**Finding a crystal with a wanted minimum direct gap among crystals that contain lead**

Target: a minimum direct gap of 1.14 eV, within 0.09 eV, among 10 crystals that contain lead. Candidates are computed one by one using PBEsol in FLEUR. These calculations use structures relaxed with PBE. The mean atomic mass is already known for all candidates:

```
candidate                  mean atomic mass (u)
Ti2SnPbO6 (P4/mmm)                         51.8
PbClF (P6_3/mmc)                           87.2
Pb2TeSe (P3m1)                            155.2
BaZr2PbO6 (P4/mmm)                         62.3
ZnPbTe2 (P3m1)                            131.9
CdPbTe2 (P3m1)                            143.7
LiPbI3 (cubic perovskite)                 119.0
CsSnPbCl5 (Fmmm)                           79.5
TaAlPb2O6 (P4/mmm)                         71.8
HgPbTe2 (P3m1)                            165.7
```

Following earlier results for crystals that contain lead, in which a higher mean atomic mass mostly came with a smaller minimum direct gap, the choice is made accordingly.

For HgPbTe2, the first candidate, the result is 0.37 eV.

Too low. Next is ZnPbTe2, with the lower mean atomic mass of 131.9 u, giving 1.32 eV.

The last two results, joined by a straight line, suggest a mean atomic mass of roughly 138.3 u. The remaining candidate nearest to it, CdPbTe2 at 143.7 u, yields 1.19 eV.

That is within tolerance. This crystal is the one looked for, and the search ends.